### Biaxial strain in the (100) plane and the effective hole mass of ZrGeO4 (Pmn2_1)

The task for ZrGeO4 (Pmn2_1) is to find the biaxial strain in the (100) plane that brings its effective hole mass to 2.07 mₑ, within 0.01 mₑ, using PBE calculations in Quantum ESPRESSO. We can run at -1.5, 0, +1.5 and +3 %, with nothing in between.

At 0 %, the first calculation returns 1.87 mₑ. This falls short of the target, but a single result does not fix the direction, so the second calculation is placed at +1.5 %. It comes out at 1.95 mₑ.

The target should fall at about +3.8 %, going by a straight line through the last two runs. +3 % is the nearest available choice and gives 2.07 mₑ. That is within tolerance, so the search stops here.